I looked for one of 10 crystals of space group Imm2 with a maximum zone-centre phonon frequency without LO shift of 222.9 cm⁻¹ within 40.0 cm⁻¹, calculating the candidates one by one with r2SCAN in VASP. The candidates' volumes per atom, from calculations done earlier, are set out in this table:

| candidate | volume per atom (Å³) |
|---|---|
| GaIn2As2P | 25.568 |
| GaB2As3 | 16.366 |
| Ga3SbAsP | 23.779 |
| Si2Ge | 20.894 |
| KNO2 | 18.319 |
| Ga5SbAs2P2 | 22.848 |
| P3N5 | 9.304 |
| GaIn2SbAs2 | 28.549 |
| Si3Ge | 20.689 |
| Ga3Sb2P | 25.668 |

Among crystals of space group Imm2, a larger volume per atom usually goes with a lower maximum zone-centre phonon frequency without LO shift, at least in earlier results. That steered which candidates I picked.

1. For Ga3SbAsP, the first candidate, the maximum zone-centre phonon frequency without LO shift came out as 338.6 cm⁻¹.
2. With the result too high, I turned to GaIn2As2P, which has a larger volume per atom (25.568 Å³), and obtained 323.1 cm⁻¹.
3. Being above the target, this pointed towards a larger volume per atom, so I took Ga3Sb2P next, with a volume per atom of 25.668 Å³, and got 350.4 cm⁻¹.
4. So Ga3Sb2P broke the rule of thumb by moving away from the target, and the volume per atom isn't all that matters. The search carries on from here. With the result too high, I turned to GaIn2SbAs2, which has a larger volume per atom (28.549 Å³), and obtained 247.6 cm⁻¹.

This crystal fits the target, so no further candidates needed checking.